Which of the 10 crystals that contain iodine has a density of 2.18 g/cm³, to within 0.10 g/cm³? Calculations with PBE in VASP answer this, taking one candidate at a time.

The mean atomic mass of each candidate is already known and is listed below.

```
candidate  structure  mean atomic mass (u)
PtICl         P6_3mc                   119
Al3S4I          Pmm2                    42
K2IF            R-3m                    56
NdPbI4         F-43m                   143
NbSe2I          P3m1                    94
WI6            Fm-3m                   135
NaPtI3        P4/mbm                   120
CaGaI3      P6_3/mmc                    98
KZnI3         P4/mmm                    97
PrW2I2          Fmmm                   152
```

Rule from earlier results, limited to crystals that contain iodine: a higher mean atomic mass mostly goes with a higher density. This rule guides the choice.

PrW2I2 is calculated first. Its density is 10.08 g/cm³. Too high. Next: Al3S4I, with a lower mean atomic mass (42 u). Result: 2.22 g/cm³. This crystal is the one sought, and the search ends after two runs.